**Adjusting the biaxial strain in the (0001) plane to set the density of VN (NiAs type)**

Calculations with LDA in GPAW 26.7.0 were made to find at which biaxial strain in the (0001) plane the density of VN (NiAs type) would come to 6.65 g/cm³, with a tolerance of 0.02 g/cm³. Calculations could be performed at -3, -2, -1 and 0 %, and at these settings alone.

The search began at −2 %, where the value came out at 6.75 g/cm³. So far the result had been too high. It is known that stretching a crystal usually lowers its density. The search therefore moved to −1 %, and this gave 6.65 g/cm³. Since the value was within the tolerance, the search concluded, having required two runs in all.